Among 12 crystals that contain copper, I looked for one with a basal-plane Drude plasma energy of 8.8 eV within 0.2 eV, calculating the basal-plane Drude plasma energy with r2SCAN in the unnamed code for one candidate at a time.

From earlier calculations, I compiled the Fermi velocity of all candidates, as listed below.

```
candidate  structure  mean Fermi velocity (×10⁵ m/s)
NbAlCuRh        P4mm                             4.2
AlCuAg2        I-4m2                            10.7
Cu3Si         I4/mmm                             9.5
InCuPd2         P3m1                             6.2
Cu2AgRu         P3m1                             4.5
Cu2Pd         I4/mmm                             9.1
CuPt        I4_1/amd                             3.0
AlCuRh2       P4/mmm                             2.9
CuAgSn2        P-3m1                            10.7
Cu2AuSn         P3m1                             9.4
In2Cu         P4/mmm                            12.0
AlNiCu2       P4/mmm                             5.8
```

For crystals that contain copper, previous results indicate that the basal-plane Drude plasma energy is mostly higher when the Fermi velocity is higher. This guided my selection.

I began with Cu2AgRu and found a basal-plane Drude plasma energy of 6.8 eV. Since the result is below the target, the next candidate was Cu2Pd, with a higher Fermi velocity of 9.1 ×10⁵ m/s. This gave 6.4 eV. With Cu2Pd, the value went the wrong way, despite the rule of thumb. I conclude that the Fermi velocity is not all that counts, and I continued with the remaining candidates. Since the result is below the target, the next candidate was AlCuAg2, with a higher Fermi velocity of 10.7 ×10⁵ m/s. This gave 8.8 eV. This matches the target of 8.8 eV within the tolerance, so the search ended here after three runs.